A target density sought within crystals of two elements

The question addressed here is which of 9 crystals of two elements reaches a density of 8.516 g/cm³, with a tolerance of 0.200 g/cm³. It is answered by calculating the density with r2SCAN in VASP, candidate by candidate.

For all candidates, the mean atomic mass is available in advance, as shown below.

```
candidate   structure  mean atomic mass (u)
Ga2O3             R3m                 37.49
Al3Co      Cu3Au type                 34.97
InAu3           Fm-3m                176.43
GeC              Pmma                 42.32
Si13Sn             R3                 34.56
In6Te            R-3m                116.65
FeTe2            Pnnm                103.68
SnC              P3m1                 65.36
VMo              Cmmm                 73.45
```

Among crystals of two elements, earlier results indicate that a higher mean atomic mass mostly goes with a higher density. The choice of candidates follows this trend. For the first candidate, InAu3, the calculation yields 15.805 g/cm³. With the value too high, VMo is chosen next for its lower mean atomic mass of 73.45 u. The calculation returns 8.438 g/cm³. The deviation from the target is within the tolerance, which identifies this crystal as the one sought.